**NaS (P-62m): adjusting biaxial strain in the (0001) plane to reach a given mean nearest-neighbour distance**

I ask at which biaxial strain in the (0001) plane the mean nearest-neighbour distance of NaS (P-62m) reaches 2.5215 Å, within 0.0020 Å, and answer it with PBE calculations in VASP. For this question I am restricted to runs at -2, -1, 0, +1 and +2 %.

The run at +2 % comes first and gives 2.5451 Å.
So far the result is too high. It is known that stretching a crystal usually moves its atoms apart. This points me to +1 %, and that run gives 2.5334 Å.
From the last two runs, a straight line points to about 0.0 %. At 0 %, the nearest available setting, the result is 2.5227 Å.
This meets the target of 2.5215 Å within the tolerance, so no further run is needed.